The question for ZnS (P6_3mc) is at which pressure its minimum direct gap reaches 2.477 eV, within 0.020 eV. We are answering it with PBEsol calculations in GPAW. We can carry out the calculations at 0, 2, 4, 6 and 8 GPa, and at no other settings.

The first run, at 0 GPa, gives 2.094 eV. A value that is too low from the very end of the range narrows things down to one side. Our next run therefore used 2 GPa, and it returned 2.199 eV. Following a straight line through the last two runs, the target should be near 7.3 GPa. At 8 GPa, the nearest setting available, we get 2.466 eV. That result falls inside the tolerance, which completes the search.